The objective was a minimum direct gap of 2.281 eV, within 0.050 eV, from one of 12 crystals that contain oxygen. Candidates were calculated one after another in VASP with PBE. Values of mean nearest-neighbour distance for all candidates, taken from previous calculations, were as follows.

```
candidate    structure  mean nearest-neighbour distance (Å)
GeTe2O6         P2_1/c                                 1.91
HfSiO4         P-42_1m                                 1.85
ScNbSi2O8        I-4m2                                 1.71
Mg2SiO4          I-42d                                 1.75
Ti2GePbO6         I4mm                                 1.95
Si3SnO8             C2                                 1.66
Li2ScAlO4        P-3m1                                 1.84
Pb2Bi2O5        P2_1/c                                 2.20
ScZn2Al3O8          Cm                                 1.92
K2CO3         P6_3/mmc                                 1.81
LiLaHf3PbO9       P3m1                                 2.09
Ba2LaTaO6         Amm2                                 2.16
```

The candidates were ordered using a trend found in earlier results for crystals that contain oxygen: those with a larger mean nearest-neighbour distance mostly had a smaller minimum direct gap.

Run one was done for Mg2SiO4 and gave 4.250 eV.

Since the value exceeded the target, Pb2Bi2O5 was chosen for its larger mean nearest-neighbour distance of 2.20 Å. The result was 2.293 eV.

This crystal fulfilled the target, 2.281 eV, and the search ended after two runs.